## The uniaxial stress of TiCdCu2Te4 (I-42m) as a function of strain along [110] under uniaxial stress

For TiCdCu2Te4 (I-42m), which strain along [110] under uniaxial stress brings the uniaxial stress to −0.194 GPa, give or take 0.040 GPa? We find out by running PBEsol in CP2K. Only the settings -1, -0.5, +0.5 and +1 % can actually be computed here.

At +0.5 %, the first result is 0.212 GPa. We are too high at the moment. Recall that more stretching needs more tensile stress. Following that, we try −0.5 % next, which gives −0.203 GPa. This is within the tolerance, and no further runs are needed. Between the runs, interpolation suggests −0.194 GPa is reached precisely at about −0.478 %.